Which of 16 crystals of the NiAs type has a mean nearest-neighbour distance of 2.13 Å, within 0.04 Å? We calculate the mean nearest-neighbour distance with PBE+D3(BJ) in GPAW, one candidate at a time. The table below gives the known mean atomic mass of each candidate.

```
candidate  mean atomic mass (u)
GaAs                       72.3
GaSe                       74.3
SiC                        20.0
GaN                        41.9
MoN                        55.0
InTe                      121.2
CuSe                       71.3
InS                        73.4
ZnSe                       72.2
InBi                      161.9
AuSe                      138.0
BaO                        76.7
CdTe                      120.0
GaS                        50.9
PtTe                      161.3
CdS                        72.2
```

We can lean on earlier results for crystals of the NiAs type. In those, crystals with a higher mean atomic mass mostly had a larger mean nearest-neighbour distance. The choice follows this trend. First up is BaO, with a mean nearest-neighbour distance of 2.75 Å. Too high. The next candidate should have a lower mean atomic mass. We choose SiC, whose mean atomic mass is 20.0 u, and get 2.02 Å. The linear estimate from the last two results is a mean atomic mass of about 28.5 u. GaN, at 41.9 u, is the nearest one left. Its result is 2.15 Å. That is close enough to 2.13 Å. This crystal is the one we wanted.